The search looks among 13 crystals with the Heusler structure for one with a Debye temperature of 333.1 K, within 10.0 K. Each candidate is calculated in turn with LDA in Quantum ESPRESSO 7.5. Earlier calculations give the mean nearest-neighbour distance of each candidate. The table below lists them.

| candidate | mean nearest-neighbour distance (Å) |
|---|---|
| AlRu2Mo | 2.6057 |
| TaInNi2 | 2.6135 |
| Al2CoCu | 2.4734 |
| LiIn2Rh | 2.7451 |
| HfAlCu2 | 2.6271 |
| ScGaNi2 | 2.5496 |
| TiAlCu2 | 2.5500 |
| Sc2ZnCd | 2.9014 |
| LiIn2Ir | 2.7563 |
| ScAlCu2 | 2.6189 |
| Mg2AgSb | 2.9660 |
| LiCo2Ge | 2.3630 |
| LiAl2Ru | 2.5651 |

The search was guided by earlier results for crystals with the Heusler structure. In these, the Debye temperature is mostly lower where the mean nearest-neighbour distance is larger.

1. The first candidate is ScAlCu2. Its Debye temperature is 432.9 K.
2. The result is above the target. So the next candidate has a larger mean nearest-neighbour distance: LiIn2Ir, at 2.7563 Å. It gives 267.9 K.
3. From the last two results, a linear estimate gives a mean nearest-neighbour distance of about 2.7020 Å. The next candidate is LiIn2Rh, with 2.7451 Å. It gives 298.9 K.
4. This is too low. A crystal with a smaller mean nearest-neighbour distance is next. This is HfAlCu2, with a mean nearest-neighbour distance of 2.6271 Å. It gives 336.2 K.

The search ends with HfAlCu2. Its value of 336.2 K meets the target.